Here the search is over 9 crystals with the zinc-blende structure for an effective hole mass of 0.244 mₑ, allowing 0.007 mₑ. The calculations are done one at a time with TPSS in VASP.

Earlier calculations give the band gap for every candidate, listed below.

```
candidate  band gap (eV)
GaN                  1.6
CdSe                 0.7
BAs                  1.2
CdS                  1.2
InP                  0.6
ZnSe                 1.5
BN                   4.4
AlAs                 1.5
AlP                  1.7
```

To choose the next candidate, it helps that for crystals with the zinc-blende structure a larger band gap has mostly gone with a larger effective hole mass in earlier results.

I started with CdSe, whose effective hole mass comes out as 0.183 mₑ. This is too low. Going to a larger band gap leads to BAs, at 1.2 eV, which gives 0.228 mₑ. The value is below the target. A crystal with a larger band gap is needed, so I took ZnSe (band gap of 1.5 eV), and it gives 0.246 mₑ. So this is the one, and the search ends after three runs.